**Setting the strain along [001] under uniaxial stress to obtain a given volume per atom for KCoF3 (P4/mmm)**

Using PBEsol in VASP 6.6.1, we determine the strain along [001] under uniaxial stress at which KCoF3 (P4/mmm) attains a volume per atom of 12.97 Å³, to within 0.01 Å³. We compute this quantity only at -0.75, 0, +0.75 and +1.5 %.

A first calculation at 0 % gives 13.01 Å³.

With the current value too high, we turn to -0.75 %, because stretching a crystal usually gives it more volume. This run yields 12.97 Å³. The result meets the tolerance, and no further runs are needed.